Our question is which of 12 films with (100) faces that contain chlorine has a band gap of 3.969 eV, allowing a tolerance of 0.200 eV. We calculate the band gap with PBEsol in VASP, one candidate after another. The mean nearest-neighbour distance of each candidate is already known from earlier calculations, and the table below lists it.

| candidate | crystal structure | film | mean nearest-neighbour distance (Å) |
|---|---|---|---|
| Sb2PClO(100) | P4/nmm | 3.9 Å | 2.379 |
| Cs2SnBrCl5(100) | I4mm | 3.7 Å | 2.691 |
| K2MgCl4(100) | I4/mmm | 12.3 Å | 2.633 |
| Al2Sn2BrN4Cl(100) | – | 7 Å, Cl at the surface | 1.985 |
| Al2Ga2AsP2Cl3(100) | – | 10 Å, As at the surface | 2.359 |
| Al2Ga2SbP2Cl3(100) | – | 10 Å, Sb at the surface | 2.372 |
| Ag5Br2Cl3(100) | Immm | 5.9 Å | 2.680 |
| ZnCl2(100) | Pna2_1 | 12.8 Å | 2.210 |
| BaLa2Cl8(100) | C2/m | 8.4 Å | 2.837 |
| Na5Br2Cl3(100) | C2/m | 13.6 Å | 2.775 |
| Cu2AgCl3(100) | I-4m2 | 5.7 Å | 2.290 |
| Na2MgCl4(100) | Pbam | 10.3 Å | 2.543 |

Earlier work on films with (100) faces that contain chlorine shows a trend that helps here, since a larger mean nearest-neighbour distance tends to come with a larger band gap. Following this trend, we can pick the next candidate more sensibly. We begin with Cu2AgCl3(100), whose band gap comes out as 1.107 eV. To bring the value up toward the target, we pick a crystal with a larger mean nearest-neighbour distance, namely Cs2SnBrCl5(100) with 2.691 Å. It yields 2.823 eV. Since the result is too low, the next candidate should have a larger mean nearest-neighbour distance. BaLa2Cl8(100), at 2.837 Å, gives 4.060 eV. Since this result falls within the tolerance, we have found the crystal that matches 3.969 eV, after three runs.